This section looks for a crystal among 11 crystals that contain lanthanum whose density is 6.9 g/cm³, give or take 0.1 g/cm³. Candidates are calculated one by one with PBEsol in the unnamed plane-wave code.

We already know the mean atomic mass of each candidate, collected in the table below.

```json
[
  {"candidate": "CaLaMg4 (F-43m)", "mean atomic mass (u)": 46},
  {"candidate": "KLaZr2O6 (Amm2)", "mean atomic mass (u)": 46},
  {"candidate": "LaScAl2O6 (R32)", "mean atomic mass (u)": 33},
  {"candidate": "La2MgHfO6 (R-3)", "mean atomic mass (u)": 58},
  {"candidate": "LaLuSc2O6 (I-42m)", "mean atomic mass (u)": 50},
  {"candidate": "LaLuY2O6 (Pm)", "mean atomic mass (u)": 59},
  {"candidate": "La3YO6 (Pm)", "mean atomic mass (u)": 60},
  {"candidate": "La3Si2N3O4 (I-4m2)", "mean atomic mass (u)": 48},
  {"candidate": "LaIn2 (P6_3/mmc)", "mean atomic mass (u)": 123},
  {"candidate": "La2LuYO6 (Pm)", "mean atomic mass (u)": 64},
  {"candidate": "La4Pt4BiSb3 (P-43m)", "mean atomic mass (u)": 159}
]
```

Among crystals that contain lanthanum, earlier results indicate that the mean atomic mass and the density tend to rise together. This is used to guide the choice. The search opens with LaScAl2O6, and its density is 5.4 g/cm³. Too low, so a higher mean atomic mass is called for. The next choice is La2LuYO6, at 64 u, and it yields 7.4 g/cm³. From a linear estimate based on the last two results, the target lies at a mean atomic mass of about 56 u. Among those left, La2MgHfO6 is nearest (58 u) and gives 7.4 g/cm³. Too high, so a lower mean atomic mass is called for. The next choice is La3Si2N3O4, at 48 u, and it yields 6.9 g/cm³. This crystal fits the target of 6.9 g/cm³, which ends the search.